Matching a wanted minimum direct gap within a set of crystals of space group F-43m

Among 16 crystals of space group F-43m, one with a minimum direct gap of 3.23 eV, within 0.20 eV, is sought. Calculations with PBEsol in VASP 6.6.1 are run one candidate at a time. Earlier calculations give the formation energy of each candidate. The table lists these values.

```
candidate    formation energy (eV/atom)
ZrAl2Ru                          -0.513
HfSn5N8                          -0.230
HgSO4                            -0.949
SrCaOsH6                         -0.632
Li6PBrO5                         -2.233
CsCaHfNbO6                       -2.897
Mg4SiSnO8                        -2.585
Mg4SiPbO8                        -2.395
CsNaGeBr6                        -1.091
ZrSiO4                           -3.064
Si5CN8                           -0.734
Na4WMoO8                         -2.144
CsRbScTlCl6                      -1.901
ZrHfSnPbO6                       -2.524
SiGe5N8                          -0.277
HfTiSnPbO6                       -2.469
```

Among crystals of space group F-43m, a higher formation energy mostly goes with a smaller minimum direct gap. This follows from earlier results and guides the search. The search begins with Na4WMoO8. Its minimum direct gap is 4.58 eV. Too high. A crystal with a higher formation energy is next. HgSO4 has -0.949 eV/atom and gives 1.94 eV. The value falls short of the target. CsRbScTlCl6, whose formation energy is lower at -1.901 eV/atom, is calculated next. It gives 3.23 eV. This is the crystal we were looking for. No more candidates are needed.